Which of 9 crystals that contain chlorine has a band gap of 2.68 eV, within 0.10 eV? We calculate the band gap of one candidate at a time with PBE+D3 in Quantum ESPRESSO. All calculations start from crystal structures that PBEsol has already relaxed.

The mean atomic mass of every candidate is already known, as the table below lists.

```
candidate  structure  mean atomic mass (u)
AlCuCl4        P-42c                  38.7
RbCl       rock salt                  60.5
AgCl       rock salt                  71.7
Cs2SnCl6       Fm-3m                  66.4
NaAgBrCl         R3m                  61.6
LiAlCl4        P-42c                  29.3
KCl        rock salt                  37.3
CsKSnCl6       F-43m                  55.9
KNa2Cl3         Immm                  31.9
```

The search draws on a trend in earlier results for crystals that contain chlorine. Those with a higher mean atomic mass mostly show a smaller band gap.

First up is KNa2Cl3, yielding 5.04 eV. Since the value lies above the target, we choose CsKSnCl6 for its higher mean atomic mass, 55.9 u. Its result is 2.56 eV. Too low. We turn to AlCuCl4, whose mean atomic mass is lower at 38.7 u, and obtain 2.65 eV. This crystal fits the target, and the search finishes after three runs.